We looked for the pressure at which the lattice parameter b of Si3GeO8 (Fmm2) comes to 12.495 Å, give or take 0.020 Å. All runs were done with r2SCAN in VASP. The available runs cover 0, 3, 6 and 12 GPa, and nothing in between or beyond.

The search begins at 0 GPa, with a result of 12.728 Å. The value so far is too high. Since pressure usually shortens the lattice parameters, the next setting to try is 3 GPa, which gives 12.614 Å. A linear estimate from the last two runs points to about 6.1 GPa. We use 6 GPa, the closest setting available, and get 12.507 Å. That result is within the tolerance, which ends the search.